Task: among 10 crystals of space group Aem2, find one with a density of 5.89 g/cm³ ± 0.20 g/cm³. Each candidate is calculated separately with PET-MAD-S 1.6 in UPET. The table gives the known mean atomic mass of every candidate.

| candidate | mean atomic mass (u) |
|---|---|
| AlGa | 48.4 |
| AlGaAg2S4 | 55.1 |
| AlIn3AsP3 | 67.4 |
| CdCu2SnTe4 | 108.6 |
| ZnCu2GeS4 | 49.2 |
| ZnIn2Se4 | 87.3 |
| Al3In3Sb2AsP3 | 69.7 |
| ZrCdCu2Te4 | 105.1 |
| Hf3TaSiC | 126.1 |
| SrHfBi2Sb2 | 154.6 |

Guide for the choice: in earlier results for crystals of space group Aem2, the density was mostly higher where the mean atomic mass was higher.

1. We start with ZnCu2GeS4 and obtain 4.40 g/cm³.
2. Since that is too low, AlIn3AsP3, with a higher mean atomic mass of 67.4 u, is next. Result: 4.49 g/cm³.
3. The value falls short of the target, so the next candidate has a higher mean atomic mass. ZnIn2Se4, at 87.3 u, gives 5.29 g/cm³.
4. From the last two results, a linear estimate puts the target near a mean atomic mass of 102.2 u. The next candidate is therefore ZrCdCu2Te4, with 105.1 u. It gives 5.77 g/cm³.

It meets the target 5.89 g/cm³, and the search ends with this crystal.